This record addresses the following question: at which biaxial strain in the (100) plane does the volume per atom of SiGe2Sn3N8 (Pm) reach 14.331 Å³, within 0.020 Å³? The answer is determined by calculations with r2SCAN in VASP 6.6.1. Calculations are available only at the following settings: -1.5, -0.75, 0, +0.75 and +1.5 %.

Starting at 0 %, the value obtained is 14.100 Å³.

As stretching a crystal usually gives it more volume, and the value obtained so far was too low, the search continued with +0.75 %. The result was 14.213 Å³.

A linear estimate from the last two results places the target near +1.53 %. The closest setting, +1.5 %, gives 14.322 Å³.

This is within the tolerance, and the search ends here.